**Finding a crystal with a set density among crystals of three elements**

To find a density of 4.3 g/cm³, within 0.2 g/cm³, among 11 crystals of three elements, we calculate the density of single candidates in turn, with PW91 in Quantum ESPRESSO. The following table gives the mean atomic mass of all candidates, known before the search begins.

<table>
<tr><th>candidate</th><th>structure</th><th>mean atomic mass (u)</th></tr>
<tr><td>TiTaSi2</td><td>Pmmm</td><td>71</td></tr>
<tr><td>Ti3TaSi4</td><td>Pmmm</td><td>55</td></tr>
<tr><td>Nb6BiSb</td><td>Pm-3</td><td>111</td></tr>
<tr><td>Li2AlRh</td><td>F-43m</td><td>36</td></tr>
<tr><td>MgSnAs2</td><td>I-42d</td><td>73</td></tr>
<tr><td>LiMgSn</td><td>half-Heusler</td><td>50</td></tr>
<tr><td>YPtBi</td><td>half-Heusler</td><td>164</td></tr>
<tr><td>ZrMoC2</td><td>P-6m2</td><td>53</td></tr>
<tr><td>BaLiP</td><td>P-6m2</td><td>58</td></tr>
<tr><td>AlB3N4</td><td>P-43m</td><td>14</td></tr>
<tr><td>Ti2InC</td><td>P6_3/mmc</td><td>56</td></tr>
</table>

Earlier results for crystals of three elements show that those with a higher mean atomic mass mostly have a higher density. We use this to guide the choice.

We begin with Nb6BiSb, for which the calculation gives 9.7 g/cm³. Since we are above the target, we choose a crystal with a lower mean atomic mass. Li2AlRh, at 36 u, gives 4.4 g/cm³. This is the crystal we were looking for, and the search ends here after two runs.